# Finding the biaxial strain in the (0001) plane at which SiO2 (P3_221) has the band gap we want

Which biaxial strain in the (0001) plane brings the band gap of SiO2 (P3_221) to 5.81 eV? We accept anything within 0.01 eV. To find out, we run PBE in VASP 6.6.1. The catch is that runs exist for -3, -2, -1 and 0 % and for nothing in between.

First try: 0 %. That gives 5.67 eV. At the extreme setting used first, the computed value is too low. The remaining settings lie on a single side, and −1 % is taken next. It gives 5.72 eV. The last two runs define a straight line. That line reaches the target around −2.8 %. So we go to −3 %, which gives 5.81 eV. This is close enough to 5.81 eV. We are done, after three runs.